We calculate the volume per atom of 15 crystals with the rock-salt structure one after the other with PET-OMat-S in UPET 0.3.1, until a value lies within 1.0 Å³ of 26.4 Å³.

Known values of mean atomic mass for all candidates:

```
candidate  mean atomic mass (u)
TiSi                         38
KBr                          60
GdP                          94
EuTe                        140
ZnS                          49
YSe                          84
RbBr                         83
BP                           21
MoN                          55
CsCl                         84
NiH                          30
LaTe                        133
CdO                          64
YO                           52
KI                           83
```

The search draws on a trend seen earlier for crystals with the rock-salt structure: a higher mean atomic mass mostly comes with a larger volume per atom.

1. First, EuTe is calculated. Its volume per atom is 35.2 Å³.
2. Since the value is above the target, the next candidate has a lower mean atomic mass: LaTe at 133 u, giving 34.1 Å³.
3. The result exceeds the target. Moving to a lower mean atomic mass, we take GdP (94 u), which gives 23.6 Å³.

With three runs completed, the results and the guiding rule narrow the mean atomic mass of the wanted crystal to the range from 94 u to 133 u. The candidate list contains no untried crystal in this range, so the search ends here. The nearest result was 23.6 Å³, for GdP.